**Finding the biaxial strain in the (0001) plane that gives Rb2PdC2 (P-3m1) its target volume per atom**

At which biaxial strain in the (0001) plane does the volume per atom of Rb2PdC2 (P-3m1) hit 26.5 Å³, within 0.1 Å³? We find out by running PBE calculations in Quantum ESPRESSO. For this study, runs are limited to -1.5, -0.75, 0, +0.75 and +1.5 %, with nothing in between.

Our first run is at 0 %. It comes out at 27.3 Å³. So far the result is too high. We know that stretching a crystal usually gives it more volume, so that points to −0.75 % as the next setting. It gives 26.9 Å³. A linear estimate from the last two points puts the target near −1.50 %, so we run the closest setting, −1.5 %, and get 26.5 Å³. That is inside the tolerance, so the search stops here after three runs.